Calculations with PET-OMAD-S in UPET are used to locate the pressure at which the lattice parameter a of Lu (hcp) reaches 3.3530 Å to within 0.0020 Å. Runs are limited to 0, 0.5, 1 and 1.5 GPa, and no intermediate settings are available.

The first run, at 0 GPa, gives 3.3860 Å. Physically, pressure usually shortens the lattice parameters. As the value so far is too high, the next run was made with 1 GPa, which yields 3.3632 Å. Drawing a straight line through the two most recent points gives about 1.45 GPa for the target. The closest setting we can use is 1.5 GPa, and it yields 3.3525 Å. The target value is thus reached within the tolerance, and the search ends at this point.